At which strain along [0001] under uniaxial stress does the uniaxial stress of AlGaIn2O6 (P-6m2) come to 3.1 GPa, to within 0.3 GPa? Calculations with PBE in VASP are used to answer this. Calculations are available only at the following settings: -1.6, -0.8, +0.8 and +1.6 %.

The initial setting is -1.6 %, and the corresponding result is -3.2 GPa. So far the result is too low. It is known that more stretching needs more tensile stress. The search therefore moves to -0.8 %, which yields -1.6 GPa. A linear estimate based on the last two results places the target near +1.55 %. The closest setting that can be used is +1.6 %, and it yields 3.2 GPa. The target is thus met at +1.6 %, with a value of 3.2 GPa. The search took three runs.